For SiO2 (rutile), a density of 4.258 g/cm³ is wanted, with a tolerance of 0.006 g/cm³. The pressure is changed from run to run, and the density is calculated each time with PBE in ABINIT. The choice of settings is limited, since a run can be set up only at 0, 2.5, 5 and 7.5 GPa.

At 0 GPa, the first run gives 4.148 g/cm³. A value that is too low has been obtained. As pressure raises the density, the next run is made at 2.5 GPa. This run yields 4.187 g/cm³. From the last two runs, a straight line gives about 7.1 GPa for the target. The closest available setting, 7.5 GPa, is chosen, and 4.260 g/cm³ is found. The target is therefore met within the tolerance, and the search ends here after three runs.